For BaTiO3 (P4mm), I want the strain along [001] under uniaxial stress that puts the band gap at 3.306 eV, within 0.004 eV. The runs use G0W0@LDA in ABINIT 10.8.3. I used structures that had been relaxed beforehand with PBE. Runs were possible only at -3, -2, -1 and 0 %, so the answer is limited to these settings.

At 0 %, the first result is 3.395 eV. At the extreme setting used first, the computed value is too high. The remaining settings lie on a single side, and -1 % is taken next. It gives 3.369 eV. From a straight line through the last two points, the target should lie at about -3.4 %. The closest setting I can use is -3 %, and it gives 3.308 eV. This falls within the tolerance, so I ended the search.